## Search for a target bulk modulus among crystals of two elements

Among 11 crystals of two elements, a crystal with a bulk modulus of 200 GPa, within 8 GPa, is sought. Candidates are calculated one after another with MS2, using VASP 6.6.1. The table below lists the mean nearest-neighbour distance of each candidate, as obtained in earlier calculations.

```json
[
  {"candidate": "PbSe", "structure": "rock salt", "mean nearest-neighbour distance (Å)": 3.07},
  {"candidate": "InAs", "structure": "zinc blende", "mean nearest-neighbour distance (Å)": 2.64},
  {"candidate": "TaN", "structure": "rock salt", "mean nearest-neighbour distance (Å)": 2.19},
  {"candidate": "AlPt", "structure": "CsCl type", "mean nearest-neighbour distance (Å)": 2.65},
  {"candidate": "RbI", "structure": "CsCl type", "mean nearest-neighbour distance (Å)": 3.84},
  {"candidate": "ScN", "structure": "rock salt", "mean nearest-neighbour distance (Å)": 2.25},
  {"candidate": "MgTe", "structure": "NiAs type", "mean nearest-neighbour distance (Å)": 2.96},
  {"candidate": "GaN", "structure": "wurtzite", "mean nearest-neighbour distance (Å)": 1.94},
  {"candidate": "KI", "structure": "CsCl type", "mean nearest-neighbour distance (Å)": 3.72},
  {"candidate": "InN", "structure": "wurtzite", "mean nearest-neighbour distance (Å)": 2.16},
  {"candidate": "CsI", "structure": "CsCl type", "mean nearest-neighbour distance (Å)": 3.99}
]
```

Among crystals of two elements, earlier results indicate that a larger mean nearest-neighbour distance mostly goes with a lower bulk modulus. The search uses this as a guide. The first candidate is CsI, with a calculated bulk modulus of 12 GPa. The result lies below the target. Moving to a smaller mean nearest-neighbour distance, the next candidate is AlPt (2.65 Å), which gives 199 GPa. This crystal is therefore the one sought, and the search ends here.